Dependence of the in-plane stress of WSi2 (I4/mmm) on biaxial strain in the (001) plane

This section determines, by MACE-MPA-0 calculations in MACE, the biaxial strain in the (001) plane for which the in-plane stress of WSi2 (I4/mmm) is 6.22 GPa, within 1.00 GPa. Results may be obtained at -2, -1, +1 and +2 %, but not at intermediate or other settings.

A first calculation at -1 % gives a value of -6.98 GPa. At this stage the result was too low. It is known that more stretching needs more tensile stress. Accordingly, the search moved to +1 %, where the calculated value was 6.47 GPa. This result lies within the tolerance, and the search ended. Interpolation between the runs places exactly 6.22 GPa at about +0.96 %.